To find the strain along [0001] under uniaxial stress that gives WSe2 (P6_3/mmc) a band gap of 0.866 eV (within 0.010 eV), I ran GPAW with MS2 at several settings. All crystal structures come from an earlier relaxation with PBE+D3(BJ). Keep in mind that the settings are limited to -4.5, -3, -1.5 and 0 %.

At 0 %, the result was 0.951 eV.

My first run was at an end of the range. The value came out too high. That leaves settings on one side only, so I moved to -1.5 %. It gives 0.869 eV.

This lies within the tolerance of the target. The search took two runs.